This section follows a search for the biaxial strain in the (0001) plane at which the minimum optical phonon frequency of SiC (P6_3mc) equals 201.0 cm⁻¹ within 0.5 cm⁻¹, using non-SCC DFTB in DFTB+ 25.1. The calculations can only be run at the following settings: 0, +0.75, +1.5 and +2.25 %.

We start at +0.75 % and obtain 200.0 cm⁻¹.
Too low, then. To learn which way to go, a second run is made at 0 %, and it gives 202.7 cm⁻¹.
The settings 0 % and +0.75 % are neighbours in the available range, and the target of 201.0 cm⁻¹ lies between their results, yet neither result falls within the tolerance. The closer of the two is +0.75 %, with 200.0 cm⁻¹. A straight line between the two results reaches the target at about +0.47 %.